We have 13 crystals of space group P-43m and want the one whose elastic constant C11 is 29.86 GPa, give or take 5.00 GPa. Each candidate is calculated separately with MACE-MPA-0 in MACE. For each candidate, the mean nearest-neighbour distance is known from earlier work. The table lists them.

```
candidate    mean nearest-neighbour distance (Å)
Na3CuCl4                                    2.51
Rb4SeS4                                     2.82
Sn5C3                                       2.33
Na3CuBr4                                    2.64
Na3CuI4                                     2.83
Na3LiCl4                                    2.55
NaLi4Ag3S4                                  2.62
Zr4CoIr3Sb4                                 2.67
Mg3Pd3As4                                   2.57
Mg3Ni3P4                                    2.36
Mg3Pd3P4                                    2.48
Al4Sb3P                                     2.52
AlB3P4                                      2.03
```

Among crystals of space group P-43m, a larger mean nearest-neighbour distance has mostly gone together with a lower elastic constant C11 in earlier results, and we can use that to pick candidates.

The first candidate is Mg3Pd3P4, and its elastic constant C11 comes out at 114.76 GPa.

To bring the value down, the next candidate needs a larger mean nearest-neighbour distance. That is Rb4SeS4, with 2.82 Å, which gives 26.47 GPa.

So this crystal is the one, found after two runs.